In this exercise we look for the biaxial strain in the (0001) plane at which WSiC2 (P6_3mc) has a volume per atom of 11.70 Å³, within 0.04 Å³. The calculations are done with PBE in the unnamed plane-wave code. Runs are available only at -3, -2, -1 and 0 %, and no intermediate settings may be used.

A first calculation at 0 % yields 11.78 Å³.

So far the value is too high. Since stretching a crystal usually gives it more volume, the next setting should lie on the side that corrects this, and we therefore try -1 %, which gives 11.60 Å³. Both neighbouring settings, -1 % and 0 %, miss the target of 11.70 Å³, one from each side, and neither comes within the tolerance. We therefore take the closer, 0 %, with 11.78 Å³. A linear estimate between the two results suggests that the target would be met at about -0.4 %, a setting not among those available.